# A crystal with the wanted ionisation energy among films with (11-20) faces

The task here is to pick out, from 9 films with (11-20) faces, one with an ionisation energy of 8.078 eV to within 0.100 eV. The ionisation energy is calculated one crystal after another, using LDA in SIESTA 5.4.2. For each candidate, the band gap from earlier calculations is as follows.

| candidate | crystal structure | film | band gap (eV) |
|---|---|---|---|
| Zn2TeSe(11-20) | R3m | 6.2 Å | 1.73 |
| InAs(11-20) | wurtzite | 8.6 Å | 1.16 |
| Al4PN3(11-20) | P3m1 | 6.5 Å | 1.47 |
| LiBiO3(11-20) | R-3c | 5.4 Å | 0.30 |
| VGe2Sb(11-20) | R3m | 3.6 Å | 0.29 |
| CaBe2As2(11-20) | P-3m1 | 11.4 Å | 1.08 |
| Ge2PbTe3(11-20) | – | 13 Å, Pb at the surface | 0.45 |
| AlInSbN(11-20) | R3m | 3.8 Å | 1.61 |
| KYF4(11-20) | R-3m | 4.0 Å | 7.14 |

Among films with (11-20) faces, a larger band gap has mostly gone with a higher ionisation energy in earlier results, so the search uses that as a guide. Candidate 1 is InAs(11-20), with an ionisation energy of 5.226 eV. That's too low, so next is a crystal with a larger band gap: KYF4(11-20), at 7.14 eV. It gives 8.011 eV. That matches the target of 8.078 eV, and the search is done after two runs.